Finding the thickness of a film with (100) faces at which SnO2 (rutile) reaches a given mean nearest-neighbour distance

The question is at which thickness of a film with (100) faces the mean nearest-neighbour distance of SnO2 (rutile) reaches 1.9897 Å, within 0.0010 Å. I answered it with rigid-ion Morse calculations in LAMMPS. Runs are possible only at 7.2, 9.7, 12.1 and 14.5 Å.

At 9.7 Å, the first run gives 2.0012 Å. That is too high, and one run does not show which way to go, so the second run is at 12.1 Å. It gives 2.0088 Å. Since that step went the wrong way, the next setting is 7.2 Å, on the other side, giving 1.9899 Å. The result is within the tolerance. The search is finished after three runs.